The aim is to find, among 11 crystals of three elements, a crystal whose band gap is within 0.1 eV of 3.7 eV. Each candidate is calculated in turn with PBE0@PBE in GPAW. The calculations use structures previously relaxed with rVV10.

Known values of mean atomic mass for the candidates are given below.

```
candidate         mean atomic mass (u)
ZrSn3Se8 (P-3m1)                    90
W3MoS8 (P-6m2)                      75
WMoTe4 (C2/m)                      132
WMoO6 (Pm)                          47
Ge2BrN (Pmn2_1)                     60
ZrPtS4 (C2/m)                       69
W3MoTe8 (P-6m2)                    139
Ge7SnSe8 (Cm)                       79
Ge7SnO8 (Cm)                        47
Ge7SnTe8 (Cm)                      103
WMo3O12 (Pm)                        41
```

Previous results for crystals of three elements link a higher mean atomic mass mostly to a smaller band gap, and the choice is based on this.

First, ZrSn3Se8 is calculated, giving 1.6 eV. Too low. The next candidate has a lower mean atomic mass: WMo3O12, at 41 u, gives 3.7 eV. This is the crystal sought, and the search ends.